### The elastic constant C33 of crystals that contain gold and the selection of a candidate

Among 11 crystals that contain gold, the aim is to find one with an elastic constant C33 of 167.1 GPa, within 4.0 GPa, calculating one candidate at a time with SevenNet-0 in SevenNet 0.13.0.

The table below lists the volume per atom of each candidate, taken from earlier calculations.

\begin{tabular}{lrr}
\hline
candidate & structure & volume per atom (Å³) \\
\hline
In2CuAu3 & P4mm & 18.7 \\
NaAuCl2 & P4/mmm & 21.9 \\
Au5Pb2O6 & P-31m & 16.5 \\
InNi2AuBi & P3m1 & 18.9 \\
RbAuC2N2 & R-3 & 27.6 \\
Gd2GaAu2P & P-6m2 & 21.5 \\
AlAuTe2 & R3m & 31.3 \\
MgAuPt4 & P-6 & 16.1 \\
InAgAuPd & P3m1 & 21.3 \\
Al2Cu2Au3Pd2 & P3m1 & 15.3 \\
InNiAu2 & I-4m2 & 17.1 \\
\hline
\end{tabular}

For crystals that contain gold, earlier results indicate that a larger volume per atom usually comes with a lower elastic constant C33. The search uses this as a guide. Starting with InAgAuPd, the calculation gives 155.0 GPa. The result is too low, so the next candidate should have a smaller volume per atom: In2CuAu3, at 18.7 Å³, which gives 165.1 GPa. After two runs, In2CuAu3 is found to meet the target of 167.1 GPa with 165.1 GPa.